# Which thickness of a film with (10-10) faces gives TiSiC2 (P6_3mc) the wanted minimum direct gap

The minimum direct gap of TiSiC2 (P6_3mc) depends on the thickness of a film with (10-10) faces. Which thickness of a film with (10-10) faces gives 0.63 eV, within 0.02 eV? LDA calculations in CP2K are used to find out. Relaxation of the structures was done earlier, with PBE. Runs are available only at 5.6, 8.4, 11.2 and 14 Å.

First run: 14 Å, giving 0.48 eV. First run: extreme setting, value too low. Remaining settings lie on one side. Run at 8.4 Å gives 0.63 eV. That is close enough to 0.63 eV. Search done after two runs.